We search for the biaxial strain in the (010) plane at which the minimum direct gap of MgZnO2 (Cm) reaches 1.81 eV within 0.01 eV, computing each run with LDA in GPAW. A relaxation with PBEsol precedes these calculations and fixes the structures. We restrict the calculations to the settings -1, 0, +1 and +2 %, since the setup admits no others.

Starting at 0 %, we find 1.74 eV. Too low. A single run gives no direction, so we add a run at +2 %, which yields 1.59 eV. Drawing a straight line through the last two results, we expect the target at about -0.9 %. The run at -1 %, the nearest setting, yields 1.81 eV. The result meets the target of 1.81 eV within the tolerance, so the search stops here.